The goal is a volume per atom of 24.45 Å³ for Zn2As3I (C2/c), with a tolerance of 0.02 Å³, and the setting we vary is the strain along [010] under uniaxial stress. Each run is a PET-OMat-S calculation in UPET 0.3.1. Runs exist for -1.5, -0.75, 0, +0.75 and +1.5 %. Those are the only settings we can pick from.

Our first setting is 0 %, and it gives 24.40 Å³. The current value is too low. It is known that stretching a crystal usually gives it more volume. Following that, the next setting is +1.5 %, with a result of 24.53 Å³. If we draw a straight line through the last two runs, it reaches the target at about +0.58 %. The nearest setting we can use is +0.75 %, and that gives 24.46 Å³. This is close enough to the target of 24.45 Å³, and we can stop.